Calculations with GFN1-xTB in tblite show at which biaxial strain in the (111) plane the density of Al4AsP3 (P-43m) comes to 2.62 g/cm³, within 0.01 g/cm³. We can compute results at -0.75, 0, +0.75 and +1.5 %, and at no other setting.

The search begins at 0 %, with a result of 2.67 g/cm³. A value that is too high calls for a change of setting. Since stretching a crystal usually lowers its density, the change went toward +0.75 %. This gave 2.64 g/cm³. A linear estimate from the last two runs points to about +1.25 %. We run the closest setting, +1.5 %, and get 2.62 g/cm³. This is close enough to the target of 2.62 g/cm³. The search stops here.